**Films with (11-20) faces and their maximum atomic spin moments: finding a match**

So here's the problem: of 14 films with (11-20) faces, which one has a maximum atomic spin moment of 2.9 μB, to within 0.1 μB? We'll compute the maximum atomic spin moment one candidate at a time, with PBE in GPAW 26.7.0. Earlier calculations give us the density of states near the Fermi level for each candidate. They are collected here:

| candidate | crystal structure | film | DOS within 0.2 eV of the Fermi level (states/eV per atom) |
|---|---|---|---|
| Co3Ge2(11-20) | P-6m2 | 7.9 Å | 1.074 |
| MnNiGe(11-20) | P6_3/mmc | 6.1 Å | 0.840 |
| MnCoS2(11-20) | R-3m | 5.3 Å | 0.554 |
| CrSb(11-20) | NiAs type | 8.0 Å | 0.558 |
| MnCdTe2(11-20) | P-3m1 | 6.4 Å | 0.311 |
| LiMnS2(11-20) | R-3m | 3.5 Å | 0.271 |
| AlCo(11-20) | R-3m | 8.1 Å | 0.865 |
| Ni2H(11-20) | R-3m | 6.4 Å | 1.085 |
| MnB2(11-20) | P6/mmm | 6.0 Å | 0.359 |
| TiMnSb2(11-20) | P-3m1 | 8.0 Å | 0.716 |
| MnAlNi(11-20) | P6_3/mmc | 6.2 Å | 0.941 |
| CoIr(11-20) | R-3m | 8.0 Å | 1.458 |
| FeNi(11-20) | R-3m | 5.0 Å | 1.101 |
| FeCoNi(11-20) | P3m1 | 4.0 Å | 1.013 |

We can lean on what is known for films with (11-20) faces. There, those with a higher density of states near the Fermi level have mostly shown a smaller maximum atomic spin moment, and this guides the choice.

Let's begin with MnCoS2(11-20). Its maximum atomic spin moment is 3.7 μB. We're over the target, so the next candidate should have a higher density of states near the Fermi level. MnNiGe(11-20) has 0.840 states/eV per atom, and it comes out at 3.2 μB. Fitting a straight line through the last two results gives a density of states near the Fermi level near 1.012 states/eV per atom. We pick FeCoNi(11-20), at 1.013 states/eV per atom, the nearest one left, and get 2.8 μB. That is within the tolerance, so this crystal is the one we were looking for, found after three runs.